The question is at which biaxial strain in the (0001) plane the band gap of SrBiAsO6 (P312) reaches 1.25 eV, within 0.04 eV. I answered it with PBEsol calculations in the unnamed code. For this one, runs can be done at -2.4, -1.2, 0, +1.2 and +2.4 % and nowhere in between.

The run at 0 % is the starting point, and it yields 1.71 eV. Too high, but a single run doesn't show the trend. A second run at -2.4 % gives 2.12 eV. A linear estimate from the last two runs says about +2.7 %. So the next run is at +2.4 %, the nearest available, giving 1.27 eV. That meets the target within the tolerance, and the search ends here.